Using PBEsol in Quantum ESPRESSO 7.5, we search for the pressure at which the maximum zone-centre phonon frequency without LO shift of KLiTe (P4/nmm) comes to 379 cm⁻¹, allowing a deviation of 2 cm⁻¹. We can run the calculation only at 0, 1, 2 and 4 GPa.

The first run, at 0 GPa, gives 336 cm⁻¹. With the first run at the outermost setting and its value too low, all remaining settings lie on a single side. The calculation therefore continues with 2 GPa, which yields 357 cm⁻¹. Drawing a straight line through the last two results, we expect the target at about 4.1 GPa. The nearest setting we can use is 4 GPa, which yields 380 cm⁻¹. This meets the target 379 cm⁻¹ within the tolerance and ends the search after three runs.

The table below collects the runs just described and keeps the order in which they were carried out.

| pressure (GPa) | max. phonon at Γ, no LO shift (cm⁻¹) |
|---|---|
| 0 | 336 |
| 2 | 357 |
| 4 | 380 |